The minimum direct gap is to be calculated, candidate by candidate, for 9 crystals that contain magnesium until one matches 1.782 eV within 0.040 eV. All runs use LDA in SIESTA 5.4.2. Prior relaxation of the structures used r2SCAN+rVV10. The mean atomic mass of each candidate is already known and listed below.

| candidate | structure | mean atomic mass (u) |
|---|---|---|
| MgZrGe2O5 | P3m1 | 37.86 |
| Mg2ZnGe3O6 | Pm | 35.66 |
| MgH2O2 | P-3m1 | 11.66 |
| MgSnO2 | P4/nmm | 43.75 |
| MgHfGe2O5 | P3m1 | 47.56 |
| Mg2ZnSn3O6 | Pm | 47.18 |
| MgZnSn2O4 | P4mm | 48.89 |
| MgSnSe2 | P4/nmm | 75.24 |
| MgSnS2 | P4/nmm | 51.78 |

Guided by earlier results for crystals that contain magnesium, in which the minimum direct gap is mostly smaller where the mean atomic mass is higher, the search proceeds accordingly.

The first candidate is MgZrGe2O5, with a minimum direct gap of 1.112 eV. The result falls short of the target. We turn to Mg2ZnGe3O6, whose mean atomic mass is lower at 35.66 u, and obtain 1.780 eV. With the target of 1.782 eV met, this crystal is the one sought, found after two runs.